Calculations with PW91 in FLEUR are used to find which of 13 crystals that contain lutetium has a band gap of 5.308 eV to within 0.100 eV, treating one candidate at a time. The crystal structures had been relaxed with PBE beforehand.

The following table lists the candidates with their previously known mean atomic mass.

| candidate | structure | mean atomic mass (u) |
|---|---|---|
| La2LuYO6 | P3m1 | 63.8 |
| LuNbO4 | Cmmm | 55.3 |
| LuAuSn | half-Heusler | 163.5 |
| LuYAl2O6 | R32 | 41.4 |
| La2LuTaO7 | Cmmm | 67.8 |
| LaLuAl2O6 | P-3m1 | 46.4 |
| LuBe2N2Cl | P-6m2 | 42.7 |
| CeLuSn6 | P4/mmm | 128.4 |
| LuInCu2 | Heusler | 104.2 |
| LuBi2BrO4 | P4/mmm | 92.1 |
| LaLuSn6 | P4/mmm | 128.3 |
| LuInAu2 | Heusler | 170.9 |
| LuGa3 | Cu3Au type | 96.0 |

Earlier results for crystals that contain lutetium show that those with a higher mean atomic mass mostly have a smaller band gap. This guides the choice of candidates. For LaLuAl2O6, the first candidate, the result is 3.255 eV. This is below the target, so a crystal with a lower mean atomic mass is taken next. The choice is LuYAl2O6, whose mean atomic mass is 41.4 u, and it gives 5.302 eV. This lies within the tolerance, and the crystal is accordingly the one being looked for.